Which of 13 crystals of space group Cm comes to a band gap of 5.153 eV, within 0.090 eV? Calculations with HSE06 in VASP, made one candidate at a time, answer this. I took the structures from an earlier relaxation with r2SCAN.

The following table gives the known mean atomic mass for every candidate.

| candidate | mean atomic mass (u) |
|---|---|
| SiGe2Sn | 73.01 |
| CrW3O12 | 49.72 |
| Pb4TeSO10 | 71.78 |
| Sc2AlInN4 | 35.97 |
| Al3SbAsP | 51.43 |
| Mg2ZnCdSe2S2 | 56.06 |
| Zr3Hf3SN6O2 | 63.82 |
| Sc3InO6 | 34.57 |
| GaCd2AgSeS3 | 72.20 |
| In2AsP | 83.88 |
| Al6Sb3As2P | 59.00 |
| Sn2Pb3Se3S2 | 116.01 |
| Al2InAsP2 | 50.94 |

For crystals of space group Cm, earlier results indicate that the band gap is mostly smaller where the mean atomic mass is higher. I chose the candidates accordingly.

I began with Al3SbAsP, which gave 1.486 eV. To bring the value up, I chose Sc3InO6, whose mean atomic mass is lower at 34.57 u. Its result was 5.206 eV. Its value matches the target of 5.153 eV within the tolerance, so this is the crystal I was looking for.